**Target transverse strain of MgF2 (rutile): scan over strain along [001] under uniaxial stress**

Calculations with PBEsol in VASP were used to find the strain along [001] under uniaxial stress giving MgF2 (rutile) a transverse strain of -0.535 %, within 0.060 %. Runs were possible only at the following settings: -2, -1, +1 and +2 %.

The first run, at -1 %, gave 0.284 %. Because a crystal that is stretched in one direction usually shrinks across it and the value so far was too high, the setting +2 % was tried next. It gave -0.556 %. This was close enough to -0.535 %, and the search was closed after two runs. Interpolation between the runs put the exact value of -0.535 % at about +1.93 %.